## Tuning the minimum direct gap of LiVF3 (R-3) through the biaxial strain in the (0001) plane

The aim is to find the biaxial strain in the (0001) plane at which LiVF3 (R-3) has a minimum direct gap of 2.028 eV, to within 0.010 eV. Each run uses PBEsol in VASP 6.6.1. Only the settings -4.5, -3, -1.5 and 0 % can be computed.

At -3 %, the starting point, the result is 2.001 eV. The value is below the target, but the direction of change is not yet known. At -4.5 %, a second run gives 1.913 eV. Since the value moved away from the target, the direction is reversed. At 0 % the result is 2.063 eV. A straight line through the last two runs reaches the target at about -1.1 %. The nearest available setting is -1.5 %, which gives 2.058 eV. No available setting reaches the target of 2.028 eV within the tolerance. It lies between the results for the neighbouring settings -3 % and -1.5 %. The closer of these is -3 %, which gives 2.001 eV. By linear interpolation, the target would be reached at about -2.3 %.